# Determination of the share of In replaced by Al that yields a target lattice parameter c in Ga2In3As2P3 (Cm)

At which share of In replaced by Al does the lattice parameter c of Ga2In3As2P3 (Cm) come to 9.9971 Å, within 0.0200 Å? This is determined from PET-OMat-S calculations carried out in UPET. Only the settings 0, 33.3, 66.7 and 100 % are accessible to the calculations.

At 100 %, the first calculation yields 9.6944 Å. The search began at an extreme of the available settings. The value obtained there was too low, which leaves only settings on one side. Of these, 66.7 % is taken next and gives 9.8499 Å.

Linear estimation from the last two results places the target near 35 %. The closest setting available is 33.3 %, where the value is 9.9881 Å. The result is within the tolerance, so the search is complete after three runs.